The question is which biaxial strain in the (0001) plane gives Zr2NCl (P-6m2) a density of states near the Fermi level of 0.40 states/eV per atom, to within 0.01 states/eV per atom, and it is answered by PBE calculations in VASP. Calculations are available only at -1.2, 0, +1.2 and +2.4 %, so the answer has to be chosen from among these settings.

We begin at 0 % and obtain 0.37 states/eV per atom.

Since the result is too low and a single point gives no direction, a second run at +1.2 % is needed. It yields 0.40 states/eV per atom. This is within the tolerance, so the search ends here after two runs.